Ta2WCN2 (Amm2): finding the biaxial strain in the (100) plane that gives the wanted density

The question is at what biaxial strain in the (100) plane the density of Ta2WCN2 (Amm2) reaches 14.73 g/cm³, to within 0.03 g/cm³. It is answered by calculations with PBEsol in VASP. For reference, the available settings are 0, +0.8, +1.6 and +2.4 %, and no others.

We begin at 0 %, which gives 15.33 g/cm³. Because stretching a crystal usually lowers its density, and the current value is too high, +0.8 % is the setting to try next. It gives 15.13 g/cm³. By a linear estimate the target sits at about +2.40 %, so the next run is at the nearest available setting, +2.4 %. Result: 14.74 g/cm³. This meets the target of 14.73 g/cm³ to within the tolerance, and the search ends.